The question is at which pressure the Fermi velocity of VWN2 (Pmm2) reaches 4.102 ×10⁵ m/s, within 0.010 ×10⁵ m/s. We answer it with PBE calculations in SIESTA 5.4.2. Before these calculations, the crystal structures had already been relaxed with PBEsol. We can only run the calculation at a fixed set of settings, namely 0, 2.5, 5 and 10 GPa.

Starting at 2.5 GPa, the result is 4.039 ×10⁵ m/s. The result is too low. To find out which direction helps, we make a second run at 10 GPa, which comes out at 4.147 ×10⁵ m/s. Using a straight line through the two latest runs, we'd expect the target at about 6.9 GPa. We run the nearest setting, 5 GPa, and get 4.076 ×10⁵ m/s. Here we run out of settings. The target, 4.102 ×10⁵ m/s, falls between the results for 5 GPa and 10 GPa, which sit next to each other in the list, yet both miss the tolerance. The nearest is 5 GPa with 4.076 ×10⁵ m/s, and a linear estimate between them puts the target at roughly 6.8 GPa.

The runs from the steps above are collected in the table below, in order.

| pressure (GPa) | mean Fermi velocity (×10⁵ m/s) |
|---|---|
| 2.5 | 4.039 |
| 10 | 4.147 |
| 5 | 4.076 |